Dependence of the maximum zone-centre phonon frequency without LO shift of Si2N2O (Cmc2_1) on biaxial strain in the (010) plane

The question addressed is at which biaxial strain in the (010) plane the maximum zone-centre phonon frequency without LO shift of Si2N2O (Cmc2_1) comes to 1053.7 cm⁻¹, within 2.0 cm⁻¹. It is answered with PBEsol calculations in the unnamed code. Only the settings -3, -2, -1 and 0 % are available for runs.

The search is started at −1 %, where 1066.3 cm⁻¹ is obtained. The value exceeds the target. Since the direction is not known from a single run, a second run is made at 0 %, giving 1052.9 cm⁻¹. With this, 1053.7 cm⁻¹ is reached within the tolerance, and no further setting is tried.